Crystals that contain silicon screened for a given mean nearest-neighbour distance

A mean nearest-neighbour distance of 1.657 Å, within 0.030 Å, is looked for among 11 crystals that contain silicon. Candidates are calculated singly with MACE-MPA-0 in MACE.

Already available for all candidates is the mean atomic mass, as listed below.

| candidate | structure | mean atomic mass (u) |
|---|---|---|
| BaZrSi2 | Amm2 | 71.2 |
| ZrHfTi2Si8 | Cm | 49.2 |
| Zr5SiSb3 | P6_3/mcm | 94.4 |
| CoRuSiGe | P4mm | 65.2 |
| La2SiPbO6 | I4/m | 60.9 |
| Hf2SiSnO8 | Immm | 52.6 |
| Ni2Si | Pnma | 48.5 |
| TiSi3O8 | C2 | 21.7 |
| SiGe7 | Pmm2 | 67.1 |
| Co2Ni3Si10 | Immm | 38.3 |
| Ni2PdPtSi3Ge | Pm | 72.0 |

The candidates were chosen with the help of a trend seen in earlier results for crystals that contain silicon: where the mean atomic mass is higher, the mean nearest-neighbour distance is mostly larger as well.

First, La2SiPbO6 is tried, giving 1.997 Å.

The value lies above the target, and a candidate with a lower mean atomic mass is taken: Co2Ni3Si10 (38.3 u), which gives 2.322 Å.

The rule of thumb is not followed by Co2Ni3Si10, whose result lies further from the target. Other factors than the mean atomic mass must play a part, and the search is continued. With the result above the target, TiSi3O8 is calculated next, as its mean atomic mass of 21.7 u is lower. This yields 1.645 Å.

The search is complete at this point. The crystal sought is this one, found after three runs.